The question is which of 11 crystals that contain selenium has a volume per atom of 33.4 Å³, within 0.5 Å³. The volume per atom is calculated for one candidate at a time with PET-MAD-S 1.6 in UPET 0.3.1. The following table lists the candidates with their previously known mean atomic mass.

| candidate | structure | mean atomic mass (u) |
|---|---|---|
| Cd3Se2S | Cm | 88 |
| NaSbTeSe | R3m | 88 |
| W3SeO12 | Pmm2 | 51 |
| ZnCu2PbSe2S2 | Fmm2 | 78 |
| SiSnSe4 | C2 | 77 |
| Zn2InAgSe4 | I-42m | 84 |
| AlCuGeSe4 | I-4 | 68 |
| Cd4Te3Se | I-42m | 114 |
| Sn3TeSe2 | I4/mmm | 107 |
| Mg2Cd3Te3Se2 | Cm | 93 |
| CsNaSe | P4/nmm | 78 |

In earlier results for crystals that contain selenium, the volumes per atom and mean atomic masses mostly rise together: a higher mean atomic mass goes with a larger volume per atom. The search draws on this.

The first calculation concerns SiSnSe4. Its volume per atom comes out at 31.3 Å³.

Because the result lies below the target, the choice falls on a crystal with a higher mean atomic mass, namely Zn2InAgSe4 (84 u). The calculated value is 25.2 Å³.

Against the expected tendency, Zn2InAgSe4 takes the result further from the target. The mean atomic mass evidently does not determine the outcome alone, and the search goes on. Since the value falls short of the target, the next candidate should have a higher mean atomic mass. The calculation for Sn3TeSe2, whose mean atomic mass is 107 u, gives 29.2 Å³.

As the value is too low, a candidate with a higher mean atomic mass is selected, namely Cd4Te3Se, with 114 u. Its result is 33.6 Å³.

This satisfies the tolerance, so the crystal is the one sought. The search required four runs in total.